This search concerns 13 crystals that contain selenium, of which one with a minimum direct gap within 0.030 eV of 0.447 eV is to be found. Each candidate is evaluated separately in VASP 6.6.1 with rVV10. All structures were relaxed beforehand with r2SCAN, and these geometries were kept for the present calculations. For guidance, the mean atomic mass of every candidate, known in advance, is tabulated below.

<table>
<tr><th>candidate</th><th>structure</th><th>mean atomic mass (u)</th></tr>
<tr><td>Zn3TeSeS</td><td>Imm2</td><td>72.46</td></tr>
<tr><td>TlAgSe</td><td>Pnma</td><td>130.41</td></tr>
<tr><td>Zn2SeS</td><td>P3m1</td><td>60.45</td></tr>
<tr><td>LuScAl2Se6</td><td>P2_1/c</td><td>74.77</td></tr>
<tr><td>Mg4As2Se</td><td>P-6m2</td><td>46.58</td></tr>
<tr><td>Zn3CdSe2S2</td><td>R3m</td><td>66.33</td></tr>
<tr><td>LaAg2BiSe2O2</td><td>P4mm</td><td>94.20</td></tr>
<tr><td>CdPbSeS</td><td>P3m1</td><td>107.66</td></tr>
<tr><td>Ag3PSe4</td><td>Pmn2_1</td><td>83.81</td></tr>
<tr><td>Mg2ZnCdSe4</td><td>Cm</td><td>67.79</td></tr>
<tr><td>BaZrSe3</td><td>Pnma</td><td>93.09</td></tr>
<tr><td>Cs2PdPt2Se4</td><td>Fmmm</td><td>119.81</td></tr>
<tr><td>K3NaSe2O8</td><td>P-3m1</td><td>30.44</td></tr>
</table>

The choice of candidates is guided by earlier results for crystals that contain selenium, in which a higher mean atomic mass mostly goes with a smaller minimum direct gap.

The search begins with Zn2SeS, giving 1.153 eV.

Since the value was above the target, Ag3PSe4 was tried next, with a higher mean atomic mass of 83.81 u. The result was 0.440 eV.

This is within the tolerance of the target, so this crystal is the one sought, and the search was ended after two runs.